The question was which of these 8 crystals that contain zinc reaches a longitudinal speed of sound of 4.789 km/s, give or take 0.030 km/s. I worked through them one by one with HSEsol in the unnamed code. Here are the candidates with their mean atomic mass, which I had beforehand:

| candidate | structure | mean atomic mass (u) |
|---|---|---|
| HfZn3Ga3 | R-3m | 83 |
| HfZn3AlGa2 | C2/m | 77 |
| Y3ZnN | Pm-3m | 69 |
| MgZnGe2As4 | I-4 | 67 |
| ZnGaCuS3 | Cm | 49 |
| HfZn3Al2Ga | C2/m | 71 |
| HfZn3Al3 | R-3m | 65 |
| ZnGa2CdCu2S6 | P1 | 53 |

Among crystals that contain zinc, a higher mean atomic mass has mostly gone with a lower longitudinal speed of sound in earlier results. I let that steer which candidate to try.

The first crystal I calculated was Y3ZnN, which gave 5.805 km/s. That was too high. I tried HfZn3Ga3 next, with a mean atomic mass of 83 u, which is higher, and found 4.530 km/s. The last two points, on a straight line, suggest a mean atomic mass of about 80 u. Among those left, HfZn3AlGa2 is nearest with 77 u. It came out at 4.769 km/s. So this is the crystal I was looking for, and I stopped after three runs.